Task: find the biaxial strain in the (001) plane at which the strain normal to the plane of ZnCuAs (half-Heusler) reaches 3.091 %, within 0.300 %. Calculations with PBEsol in GPAW 26.7.0 answer this. Runs are possible only at -2, -1, +1 and +2 %.

The first run, at +2 %, gives -3.443 %. So far the result is too low, and a crystal that is stretched in a plane usually gets thinner across it. That points to -1 %, which gives 1.661 %.

By a linear estimate, the target lies near -1.8 %. The next run uses the nearest setting, -2 %, and returns 3.248 %. Here the search ends, since the result is within the tolerance.

Below, each run from the text above appears in sequence.

| strain (%) | normal strain (%) |
|---|---|
| 2 | -3.443 |
| -1 | 1.661 |
| -2 | 3.248 |